## Adjustment of strain along [1-100] under uniaxial stress for a prescribed minimum direct gap of NiO2 (CdI2 type)

For NiO2 (CdI2 type), the strain along [1-100] under uniaxial stress is to be found at which the minimum direct gap equals 2.763 eV to within 0.010 eV. The question is answered by calculations with HSE06+D3, using VASP. No settings other than -0.8, 0, +0.8 and +1.6 % were considered in the calculations.

The search is started at 0 %, where 2.834 eV is obtained. As the value is too high and a single run gives no direction, a further run at +0.8 % is required. It gives 2.791 eV. The target is estimated at about +1.32 % by a straight line through the two latest runs. The nearest setting that can be used is +1.6 %, and it gives 2.743 eV. Although 2.763 eV is bracketed by the results for +0.8 % and +1.6 %, which are neighbouring settings, neither result is close enough to it. No finer setting is available. The best result is 2.743 eV, for +1.6 %, and linear interpolation puts the target at about +1.27 %.